## Search among crystals that contain scandium for a given minimum direct gap

The task is to find, among 15 crystals that contain scandium, one whose minimum direct gap is 1.63 eV within 0.10 eV. Calculations use RPBE in VASP, one crystal at a time.

For each candidate, the mean nearest-neighbour distance from earlier calculations is as follows.

\begin{tabular}{lr}
\hline
candidate & mean nearest-neighbour distance (Å) \\
\hline
LaScAl2O6 (R32) & 1.9922 \\
Sc5GaN6 (P2/m) & 2.2378 \\
LuScN2 (P4/mmm) & 2.3369 \\
ScFe2BiO6 (R3) & 2.0305 \\
ScAl2InN4 (R3m) & 2.1652 \\
ScAlN2 (P4/mmm) & 2.1795 \\
Sc5AlN6 (P2/m) & 2.2207 \\
ScGaN2 (R-3m) & 2.2053 \\
YScN2 (P4/mmm) & 2.3777 \\
Sc2TeO2 (I4/mmm) & 2.3685 \\
ScAl2InO6 (I-42m) & 1.9566 \\
YScAl2O6 (I-42m) & 1.9670 \\
ScTaO4 (P-4m2) & 2.0295 \\
ScAlN2 (P4/nmm) & 2.0288 \\
YScAl2N4 (R3m) & 2.1959 \\
\hline
\end{tabular}

Among crystals that contain scandium, a larger mean nearest-neighbour distance has mostly gone with a smaller minimum direct gap in earlier results, and the choice follows this.

1. The search starts with Sc5GaN6, which gives 0.42 eV.
2. To bring the value up, ScFe2BiO6 follows, whose mean nearest-neighbour distance of 2.0305 Å is smaller. Result: 1.03 eV.
3. Too low. Next comes ScAl2InO6, with a smaller mean nearest-neighbour distance of 1.9566 Å, giving 1.64 eV.

This crystal is the one looked for, found after three runs.